### Finding the share of Ga replaced by Al that gives Ga2TeSeS (Cc) a set density

Target: a density of 3.81 g/cm³ for Ga2TeSeS (Cc), within 0.05 g/cm³. Calculations with r2SCAN in VASP search over share of Ga replaced by Al. The search is limited to runs at 0, 25, 50, 75 and 100 %.

A first calculation at 50 % yields 4.07 g/cm³. The value exceeds the target, and the right direction is not yet clear. At 75 %, the result is 3.82 g/cm³. This is within tolerance of the target, 3.81 g/cm³, and the search ends after two runs.